Using the unnamed code with rVV10, the workflow calculates the volume per atom of 12 crystals of space group P3m1 that contain oxygen one by one until it finds a value of 15.19 Å³, within 0.06 Å³.

Already known for every candidate, the mean atomic mass is given in the following table.

| candidate | mean atomic mass (u) |
|---|---|
| MgZn2Hg3O6 | 71.07 |
| HfCdGe2O5 | 57.35 |
| PtSeO | 96.68 |
| MgTiGe2O5 | 33.05 |
| ZnGe2SnO5 | 45.48 |
| HfZnGe2O5 | 52.12 |
| Pt4SeS3O4 | 84.96 |
| MgZrGe2O5 | 37.86 |
| MgHfGe2O5 | 47.56 |
| MgSiGe2O5 | 30.85 |
| PtTeO | 112.89 |
| MgGe2PbO5 | 50.75 |

Among crystals of space group P3m1 that contain oxygen, earlier results show that those with a higher mean atomic mass mostly have a larger volume per atom. This guides the choice of the next candidate. Starting the search, MgGe2PbO5 is calculated first and gives 15.10 Å³. Since the result lies below the target, a crystal with a higher mean atomic mass is taken next: HfZnGe2O5, at 52.12 u, which gives 15.22 Å³. This crystal is therefore the one the search was looking for, and the search ends after two runs.